This search uses MACE-MPA-0 in MACE to find out at which strain along [100] under uniaxial stress the density of Ni2Cu3 (C2/m) comes to 8.980 g/cm³, within 0.007 g/cm³. The available settings are limited to -3, -2, -1 and 0 %.

We start at 0 %, which gives 8.886 g/cm³. The value so far is too low. Since stretching a crystal usually lowers its density, the next run uses -2 %, which gives 8.978 g/cm³. That falls within tolerance, which finishes the search in two runs.